Sought is the biaxial strain in the (001) plane at which Mo4Te3SeS4 (Pm) has an effective hole mass of 1.147 mₑ, within 0.030 mₑ. Calculations with PBE+D3(BJ) in VASP are used. The settings available for runs are limited to -0.5, 0, +0.5 and +1 %.

Starting at 0 %, the result is 1.276 mₑ.

This is too high, and the direction is not yet known, so a second run is made at +1 %. It gives 1.084 mₑ.

A straight line through the last two runs reaches the target at about +0.67 %. The nearest available setting is +0.5 %, which gives 1.154 mₑ.

Since the target is reached within the tolerance, the search is complete.